# Finding the biaxial strain in the (001) plane that gives AlGa7P8 (P-4m2) a specified minimum direct gap

At which biaxial strain in the (001) plane does the minimum direct gap of AlGa7P8 (P-4m2) come to 1.47 eV, within 0.01 eV? Calculations with PBEsol, carried out in the unnamed plane-wave code, are used to answer this. Calculations can be carried out only at the following settings: -2.4, -1.2, 0, +1.2 and +2.4 %.

A first run is made at +2.4 %. It gives 1.11 eV. The first run, at the extreme setting, gave a value that was too low, which leaves only one direction open. The run at +1.2 % comes next and yields 1.28 eV. The straight line through the two most recent results meets the target at roughly −0.1 %. At 0 %, the nearest setting available, the result is 1.43 eV. Since the last step went the right way but fell short, the next run is at −1.2 %. It yields 1.47 eV. This lies within the tolerance of the target value, and no further runs are needed.